## Share of Lu replaced by Ti required for a given density in LuH2 (fluorite)

For LuH2 (fluorite), the share of Lu replaced by Ti is varied until the density comes to 9.10 g/cm³ within 0.20 g/cm³. Method: PBEsol, program: GPAW. Calculations can be carried out at 0, 25, 50, 75 and 100 % and at no other settings.

Run 1, at 25 %: 8.68 g/cm³. The value is below the target. A second run at 75 % is made to find the direction and gives 5.88 g/cm³. Moving the other way, to 0 %, a value of 9.65 g/cm³ is obtained. The target of 9.10 g/cm³ is bracketed by the results for 0 % and 25 %, and these settings are neighbours, but both results are outside the tolerance. The search therefore ends without a setting. The closest result is 8.68 g/cm³, obtained with 25 %. A straight line between the two results gives about 14 %.